This section determines the share of Cu replaced by Au that gives Mn3Cu3Sn2 (Amm2) a lattice parameter a of 4.7086 Å, within 0.0200 Å, from PBE calculations in GPAW 26.7.0. The available settings are limited to 0, 33.3, 66.7 and 100 %.

The first run, at 0 %, gives 4.3533 Å. The result at the extreme setting lies below the target, which leaves settings on a single side. Of these, 33.3 % is the next to run, and it returns 4.4398 Å. A further step in the same direction, to 66.7 %, gives 4.4823 Å. The direction is right but the step too small, so the next run uses 100 % and gives 4.7221 Å. The result meets the target of 4.7086 Å within the tolerance, so the search stops after four runs.